Finding the biaxial strain in the (0001) plane that gives WSe2 (P6_3/mmc) a desired volume per atom

The question here is at which biaxial strain in the (0001) plane the volume per atom of WSe2 (P6_3/mmc) reaches 18.68 Å³, within 0.02 Å³. Calculations with GFN1-xTB in tblite 0.8.0 are used to answer it. Calculations are available only at the following settings: -0.5, 0, +0.5 and +1 %.

We begin at +0.5 % and obtain 19.01 Å³. The value so far is too high. Since stretching a crystal usually gives it more volume, the next setting to try is -0.5 %, which gives 18.69 Å³. This is close enough to 18.68 Å³ to end the search, which took two runs in total.